Screening crystals of three elements for a given Debye temperature

The Debye temperature of 15 crystals of three elements is calculated one candidate after another with PET-OMat-S in UPET, until one is within 10.0 K of 419.6 K. Known values of mean atomic mass for each candidate are given in the table.

```
candidate              mean atomic mass (u)
CoRuSi (half-Heusler)                    63
In3As2P (P3m1)                           88
MgAs3P (Pc)                              56
Co2Cu2Ag (R-3m)                          71
Co3PdSi4 (R3)                            49
AlIn5P6 (Pm)                             66
Si3GeC2 (Cc)                             30
LaTlSe2 (R-3m)                          125
Mn3Co2Ni7 (Pmmm)                         58
Al3Fe4Ni (Cmmm)                          45
Pt2SiGe (P2_1/m)                        123
Hg2TeSe (R3m)                           152
CoSnN2 (P3m1)                            51
Ni2PdPt (P4mm)                          105
In4NiPd (P4/mmm)                        104
```

For crystals of three elements, earlier results indicate that the Debye temperature is mostly lower when the mean atomic mass is higher. This rule guided the next choice.

Co2Cu2Ag is calculated first. Its Debye temperature is 334.6 K. Since the value is too low, the next candidate should have a lower mean atomic mass. CoSnN2 (51 u) is chosen and gives 309.9 K. For CoSnN2, the result moved away from the target despite the rule of thumb. This indicates that mean atomic mass alone is not decisive. Because the result is too low, Si3GeC2 is calculated next, as its mean atomic mass of 30 u is lower. It gives 760.7 K. A straight line through the last two results puts the target at a mean atomic mass of about 46 u. Of the crystals left, Al3Fe4Ni comes nearest, at 45 u, and gives 418.7 K. This is the crystal being searched for, and the search ends after four runs.